# Searching among crystals of the Cu3Au type that contain platinum for a given density

The task: find which of 10 crystals of the Cu3Au type that contain platinum reaches a density of 17.45 g/cm³, within 0.20 g/cm³, calculating one candidate at a time with SevenNet-0 in SevenNet.

The candidates and their known mean atomic mass are as follows:

```
candidate  mean atomic mass (u)
AlPt3                       153
Pd3Pt                       129
GaPt3                       164
YPt3                        169
Ni3Pt                        93
Ag3Pt                       130
AuPt3                       196
CrPt3                       159
Cu3Pt                        96
InPt3                       175
```

In earlier results for crystals of the Cu3Au type that contain platinum, mean atomic mass and density mostly rise together, a higher mean atomic mass coming with a higher density. The next candidate is chosen accordingly.

Calculated first, Ag3Pt gives 12.45 g/cm³.

Too low. Moving to a higher mean atomic mass, the next candidate is InPt3 (175 u), which yields 17.46 g/cm³.

That meets the target of 17.45 g/cm³, and the search stops after two runs.